## Tuning the band gap of MgZn2O3 (Imm2) by changing the thickness of a film with (010) faces

Using PBEsol in Quantum ESPRESSO 7.5, we will search for the thickness of a film with (010) faces at which the band gap of MgZn2O3 (Imm2) comes to 1.92 eV, allowing a deviation of 0.02 eV. In this tutorial, the only settings we can run are 4.8, 9.7, 14.5 and 19.4 Å.

To begin, a run at 14.5 Å yields 1.60 eV.

Since the result is too low and a single run cannot show the direction, we try 4.8 Å next, which gives 1.92 eV. This result is close enough to the target of 1.92 eV, and the search stops here after two runs.